Which share of Ti replaced by Zr gives TiO2 (I4_1/amd) a longitudinal speed of sound of 8.295 km/s within 0.060 km/s? Calculations with PBEsol in VASP 6.6.1 answer this. No settings other than 0, 25, 75 and 100 % can be run.

At 75 %, the first calculation yields 7.216 km/s. The result falls short of the target. A run at 0 % shows which way to move, giving 8.281 km/s. With the result this close to 8.295 km/s, within the tolerance, no further runs are needed. The search took two runs.